For TiNbW2C4 (Pmm2), we search for the pressure that gives a volume per atom of 10.483 Å³ within 0.020 Å³. The runs use r2SCAN in GPAW. Calculations are available only at 0, 5, 10 and 15 GPa.

The search begins at 15 GPa, with a result of 10.322 Å³. Because pressure lowers the volume per atom, a result that is too low points to 10 GPa. That setting gives 10.470 Å³. The tolerance is met, and the search ends here.